# Finding the strain along [001] under uniaxial stress that gives ZnS (zinc blende) the wanted mean nearest-neighbour distance

I am searching for the strain along [001] under uniaxial stress that brings the mean nearest-neighbour distance of ZnS (zinc blende) to 2.3177 Å, within 0.0006 Å. Each run is a PBEsol calculation in VASP. For this, I am restricted to runs at -3, -1.5, 0, +1.5 and +3 %.

I started at +3 % and got 2.3270 Å.

Result is too high. From physics, stretching a crystal usually moves its atoms apart. Next I ran +1.5 %, and it gave 2.3235 Å.

The linear estimate from the last two runs is about -1.0 %. I used -1.5 %, the closest setting, and got 2.3178 Å.

This is within tolerance, so the search ends after three runs.